I want to find, among 12 films with (11-20) faces, one with a surface energy of 0.23 J/m² within 0.05 J/m². Each candidate is calculated separately with PBEsol in GPAW 26.7.0. Earlier calculations give the mean nearest-neighbour distance of each candidate, as listed below.

| candidate | crystal structure | film | mean nearest-neighbour distance (Å) |
|---|---|---|---|
| Ga2AsP(11-20) | R3m | 8.0 Å | 2.36 |
| AlInSbAs(11-20) | R3m | 6.4 Å | 2.57 |
| SrCeO3(11-20) | P3m1 | 3.8 Å | 2.15 |
| GaCuTeS(11-20) | R3m | 6.0 Å | 2.32 |
| ScAgS2(11-20) | R3m | 3.7 Å | 2.43 |
| CdPb(11-20) | WC type | 6.8 Å | 3.00 |
| TaNbC(11-20) | P3m1 | 4.7 Å | 2.09 |
| Cd3TeSeS(11-20) | P3m1 | 6.5 Å | 2.56 |
| AgInTe2(11-20) | P3m1 | 4.6 Å | 2.69 |
| YNbSN2(11-20) | P-6m2 | 7.3 Å | 2.12 |
| NiIrSi4(11-20) | R-3m | 3.9 Å | 2.30 |
| CaCd2As2(11-20) | P-3m1 | 8.7 Å | 2.72 |

Earlier results for films with (11-20) faces show that those with a larger mean nearest-neighbour distance mostly have a lower surface energy. I use this to choose the next candidate.

1. My first choice is GaCuTeS(11-20), which gives 0.35 J/m².
2. To bring the value down I need a larger mean nearest-neighbour distance, so I calculate Ga2AsP(11-20) (2.36 Å) and find 0.78 J/m².
3. The value for Ga2AsP(11-20) moved the wrong way. The mean nearest-neighbour distance is clearly not the only thing that counts, and I continue. To bring the value down I need a larger mean nearest-neighbour distance, so I calculate Cd3TeSeS(11-20) (2.56 Å) and find 0.32 J/m².
4. A linear estimate from the last two results gives a mean nearest-neighbour distance of about 2.60 Å. The closest remaining candidate is AlInSbAs(11-20) (2.57 Å), which yields 0.52 J/m².
5. The result for AlInSbAs(11-20) moved away from the target, against the rule of thumb. So the mean nearest-neighbour distance is not all that counts, and I continue the search. To bring the value down I need a larger mean nearest-neighbour distance, so I calculate AgInTe2(11-20) (2.69 Å) and find 0.21 J/m².

This crystal meets the requirement, and the search ends.